Ti2AlMoC2 (P6_3mc): volume per atom controlled by pressure

At what pressure does Ti2AlMoC2 (P6_3mc) have a volume per atom of 12.22 Å³, within 0.02 Å³? Calculations with r2SCAN in VASP 6.6.1 answer this. The data cover the settings 0, 2.5, 5 and 7.5 GPa and no others.

At 0 GPa, the starting point, the result is 12.38 Å³.
At this point the value is too high. From physics, pressure lowers the volume per atom, so 2.5 GPa comes next, with a result of 12.22 Å³.
The search is complete after two runs, since the result lies within the tolerance.